Screening crystals of space group Imm2 that contain phosphorus by formation energy

Which of 10 crystals of space group Imm2 that contain phosphorus has a formation energy of 0.179 eV/atom, within 0.020 eV/atom? The formation energy is calculated with PBE+D3(BJ) in CP2K, one candidate at a time. Earlier calculations give the volume per atom of each candidate:

| candidate | volume per atom (Å³) |
|---|---|
| Al3SbP2 | 22.91 |
| GaSb2As2P | 26.90 |
| Al5AsP4 | 20.76 |
| GaIn2AsP2 | 24.82 |
| Al2GaAs2P | 22.00 |
| B3SbP2 | 13.32 |
| Na3PN2O6 | 14.25 |
| GaIn2As2P | 25.72 |
| Ga3SbP2 | 22.96 |
| AlGaInP3 | 21.99 |

The choice draws on earlier results for crystals of space group Imm2 that contain phosphorus: there, a larger volume per atom usually comes with a higher formation energy.

1. Candidate one is Al2GaAs2P, at -0.413 eV/atom.
2. Below the target. Next is GaSb2As2P, whose volume per atom is larger at 26.90 Å³, giving 0.191 eV/atom.

With this result, the crystal sought is found after two runs.